Finding a crystal with a set surface energy among films with (0001) faces

Which of 10 films with (0001) faces has a surface energy of 1.583 J/m², within 0.060 J/m²? Candidates are calculated one at a time, using MEAM in LAMMPS.

Each candidate has a mean nearest-neighbour distance from earlier calculations. These are listed below.

| candidate | crystal structure | film | mean nearest-neighbour distance (Å) |
|---|---|---|---|
| LiMg2(0001) | P6_3/mmc | 7.6 Å | 3.038 |
| CoNi3(0001) | P6_3/mmc | 4.0 Å | 2.414 |
| CoCu2(0001) | P-3m1 | 12.7 Å | 2.523 |
| FeCo2(0001) | CdI2 type | 6.2 Å | 2.507 |
| Ni(0001) | hcp | 4.1 Å | 2.486 |
| Pb(0001) | hcp | 11.7 Å | 3.413 |
| Li(0001) | R-3m | 14.9 Å | 3.047 |
| Co(0001) | hcp | 14.1 Å | 2.471 |
| Cu(0001) | hcp | 10.3 Å | 2.521 |
| Ag(0001) | hcp | 18.8 Å | 2.858 |

Among films with (0001) faces, a larger mean nearest-neighbour distance mostly goes with a lower surface energy. Earlier results show this. The choice of candidate follows it.

CoCu2(0001) is calculated first. It gives 1.238 J/m². The result is too low. Next is CoNi3(0001), with a smaller mean nearest-neighbour distance (2.414 Å). It gives 1.588 J/m². This crystal meets the target of 1.583 J/m². The search stops.